At which pressure does the minimum direct gap of GeSn3O8 (I-42m) reach 1.55 eV, within 0.04 eV? Calculations with PBEsol in GPAW are used to answer this question. Within this study, a crystal can be computed at 0, 5, 10 and 15 GPa only.

At 0 GPa, the starting point, the calculation returns 1.08 eV. The search began at the very edge of the available settings, and that first result fell short. The next step was therefore 10 GPa, and it produced 1.56 eV. That is close enough to the target of 1.55 eV, so the search stops after two runs. Between the runs, the value should pass through exactly 1.55 eV at approximately 9.79 GPa.